Goal: find the pressure that gives TaVO5 (Cmmm) a lattice parameter b of 9.04 Å, to within 0.01 Å. Method: PBEsol in the unnamed code. Runs are possible only at 0, 1.5, 3, 4.5 and 6 GPa.

We start at 0 GPa. The result is 9.18 Å. The current result is too high. We know that pressure usually shortens the lattice parameters. So we move to 1.5 GPa. The result there is 9.11 Å. The linear estimate from the last two runs is about 3.0 GPa. We take 3 GPa, the closest available setting. The result is 9.05 Å. This meets the target of 9.04 Å. The search took three runs.

Below are all the runs from above. They appear in the order in which they were made.

| pressure (GPa) | b (Å) |
|---|---|
| 0 | 9.18 |
| 1.5 | 9.11 |
| 3 | 9.05 |